This search targets a density of 6.49 g/cm³ (within 0.02 g/cm³) for CoNi3Si4 (R3) by varying the biaxial strain in the (0001) plane. All runs use PBE in VASP 6.6.1. The settings available to me were -3, -1.5, 0, +1.5 and +3 %, and I have no results in between.

I start at 0 % and obtain 6.39 g/cm³. At this point my result was too low. It is known that stretching a crystal usually lowers its density, so the next setting I chose was −3 %, and it yielded 6.60 g/cm³. Drawing a straight line through the two most recent results, I place the target at about −1.4 %. The calculation at −1.5 %, the closest setting available, yields 6.49 g/cm³. This matches the target of 6.49 g/cm³ within the tolerance, so I stopped the search after three runs.